## Crystals that contain bismuth: which one has the wanted longitudinal speed of sound

We look for a longitudinal speed of sound of 2.87 km/s, within 0.09 km/s, among 13 crystals that contain bismuth. One crystal is calculated at a time. The method is PET-OMat-S, and the program is UPET.

The mean atomic masses of all candidates are known in advance. They are shown below.

| candidate | structure | mean atomic mass (u) |
|---|---|---|
| PdBiSb | P-1 | 146 |
| In2Au2Bi | P3m1 | 167 |
| Al3BiSbAs | P3m1 | 81 |
| LuFeBi2O6 | R3 | 74 |
| In2Ni2Bi | P3m1 | 111 |
| LuScBiP | P2/m | 115 |
| TaNbGe2BiSb | Imm2 | 125 |
| PtBi | CsCl type | 202 |
| K2Pb3Bi | R-3m | 151 |
| LaFe2BiO6 | R-3 | 56 |
| In5BiSb4 | Cm | 127 |
| AlGaBi2 | R3m | 129 |
| Ga4In4BiSb3As4 | R3m | 101 |

Among crystals that contain bismuth, a higher mean atomic mass usually goes with a lower longitudinal speed of sound. The search uses this to pick the next candidate. First, LuFeBi2O6 is calculated. It gives 4.17 km/s. The value is too high. The next crystal, AlGaBi2, has a higher mean atomic mass of 129 u. The result is 3.18 km/s. The last two results, joined by a straight line, suggest a mean atomic mass of about 146 u. PdBiSb is nearest among those left, at 146 u. It gives 2.79 km/s. This matches the target of 2.87 km/s within the tolerance. The search ends with this crystal.